For ZrHf4C2N3 (Imm2), the biaxial strain in the (001) plane giving an in-plane stress of -7.6 GPa within 2.0 GPa is located by calculations with PBE in VASP. Calculations are available only at the following settings: -3, -1.5, +1.5 and +3 %.

At +3 %, the first run yields 14.9 GPa. It is known that more stretching needs more tensile stress. As the value was too high, the search moved to -1.5 %, and the result was -8.6 GPa. The deviation from the target is within the tolerance. The search therefore ends. An interpolation between runs places exactly -7.6 GPa at about -1.31 %.